A search over crystals that contain boron for a chosen minimum direct gap

We search 10 crystals that contain boron for a minimum direct gap of 2.7 eV, allowing a deviation of 0.1 eV. The calculations, one candidate at a time, use PBEsol in VASP. From earlier calculations we know the formation energy of each candidate, and these values are collected in the table that follows.

```
candidate	structure	formation energy (eV/atom)
BAsO4	I-4	-1.763
Al5B3N8	Cm	-1.189
LiSiBS4	I-4	-0.768
ScAl2B3N6	P31m	-0.977
ScGaBN3	Cm	-0.904
YIn2BN4	I4/mmm	-0.096
BP	wurtzite	-0.427
Sc3Al2BN6	Cm	-1.352
AlInB2N4	P3m1	-0.481
ScGaBN3	P3m1	-0.730
```

The choice of candidates is guided by earlier results for crystals that contain boron, in which a higher formation energy mostly comes with a smaller minimum direct gap.

The calculation for BAsO4, our first candidate, yields 4.8 eV.

Because the value is above the target, we look for a higher formation energy and take ScAl2B3N6 (-0.977 eV/atom). Its result is 3.6 eV.

A straight line through the last two results puts the target at a formation energy of about -0.387 eV/atom. Nearest remaining: BP (-0.427 eV/atom), which gives 2.7 eV.

That makes this crystal the one sought, and no further candidates need to be checked.